Using GPAW with GLLB-SC, a series of runs is made to locate the biaxial strain in its plane at which the minimum direct gap of MoS2 (single layer) matches 2.27 eV to within 0.03 eV. Structural relaxation was carried out separately, with PBE, before the present calculations were run. The available runs are restricted to 0, +1.2, +2.4 and +3.6 %.

Starting at +1.2 % yields 2.05 eV. This is below the target, and a single run does not show which way to move, so a second run is made at +3.6 %. It gives 1.63 eV. A straight line through the last two runs reaches the target at about −0.1 %. The nearest available setting is 0 %, which gives 2.28 eV. The result is within tolerance, which concludes the search.